At which strain along [001] under uniaxial stress does VNiCu (Imm2) have a uniaxial stress of −5.19 GPa, within 0.90 GPa? To be answered by LDA calculations in the unnamed plane-wave code. Runs are available only at -3, -1.5, +1.5 and +3 %.

Initial setting −3 %, result −10.36 GPa.

Value so far is too low. Since more stretching needs more tensile stress, the next setting is −1.5 %, which gives −4.76 GPa. The result is close enough to −5.19 GPa. Search ends.